This search finds the strain along [100] under uniaxial stress that brings the volume per atom of ZrHfO4 (Pc) to 11.61 Å³, with a tolerance of 0.01 Å³. All runs were done with r2SCAN in the unnamed plane-wave code. For this question, the choice is limited to -1, -0.5, 0, +0.5 and +1 %, since those are the only settings at which runs are possible.

The first run, at 0 %, gives 11.67 Å³.

The current value is too high, and stretching a crystal usually gives it more volume. This points to -0.5 % as the next setting. The run gives 11.64 Å³.

The last two runs suggest, by a straight line, a setting of about -1.00 %. At -1 %, the closest available, the result is 11.61 Å³.

The target is met at -1 %, with 11.61 Å³.